# Setting the pressure to obtain a given mean nearest-neighbour distance for LuPO4 (I4_1/amd)

Calculations with PET-OMAD-S in UPET locate the pressure at which the mean nearest-neighbour distance of LuPO4 (I4_1/amd) comes to 1.6710 Å, accepting a deviation of 0.0020 Å. We compute this quantity only at 0, 5, 10 and 15 GPa.

A first calculation at 5 GPa gives 1.6525 Å. With the current value too low, we turn to 0 GPa, because pressure usually brings the atoms closer together. This run yields 1.6717 Å. This result lies within the tolerance, and the search ends. The runs, interpolated, reach precisely 1.6710 Å at approximately 0.18 GPa.